Targeting a prescribed band gap of K2Se (antifluorite) via the pressure

Objective: the pressure at which K2Se (antifluorite) has a band gap of 2.408 eV, to within 0.010 eV. Method: PBE+SOC as implemented in FLEUR. Geometries were taken from a preceding PBEsol relaxation. Calculations are available only at the following settings: 0, 1, 2 and 3 GPa.

The first setting, 0 GPa, yields 2.125 eV. With the first result, obtained at the end of the range, lying below the target, the remaining candidates all lie on one side. 1 GPa follows and yields 2.239 eV. The step went the right way but fell short. A run further on, at 3 GPa, yields 2.412 eV. With this result inside the tolerance, the search concludes after three runs. Interpolating between the calculated points, 2.408 eV is reached at about 2.95 GPa.